# Finding a crystal with a given effective electron mass among crystals of three elements

PBEsol calculations in the unnamed plane-wave code are run on 10 crystals of three elements, one at a time, until one shows an effective electron mass of 0.460 mₑ within 0.040 mₑ. From earlier calculations, the candidates have the following band gaps:

| candidate | structure | band gap (eV) |
|---|---|---|
| SiC3N4 | Pm | 1.304 |
| CdSiAs2 | I-42d | 0.602 |
| LiCuS | P-42m | 0.694 |
| SnPb3O6 | R-3 | 0.856 |
| Hf2CN4 | P-3m1 | 2.446 |
| ZrHf2O6 | P-3m1 | 3.499 |
| CaSiAs2 | I-42d | 0.676 |
| CaTeO4 | Cmcm | 2.222 |
| Zn2GeO3 | Imm2 | 0.890 |
| YGaP2 | P3m1 | 0.720 |

Earlier results for crystals of three elements show that those with a larger band gap mostly have a larger effective electron mass. This guides the choice.

1. The first calculation, for CdSiAs2, gives an effective electron mass of 0.051 mₑ.
2. To raise the value, the next choice has a larger band gap: SiC3N4, with 1.304 eV, giving 0.755 mₑ.
3. Drawing a straight line through the last two points gives a band gap of about 1.010 eV for the target. Zn2GeO3, with 0.890 eV, is the nearest remaining candidate and gives 0.623 mₑ.
4. The value is too high. Moving to a smaller band gap, we take CaSiAs2, whose band gap is 0.676 eV, and obtain 0.452 mₑ.

With this result, the crystal fits the target of 0.460 mₑ, and no further candidates are needed. The search took four runs.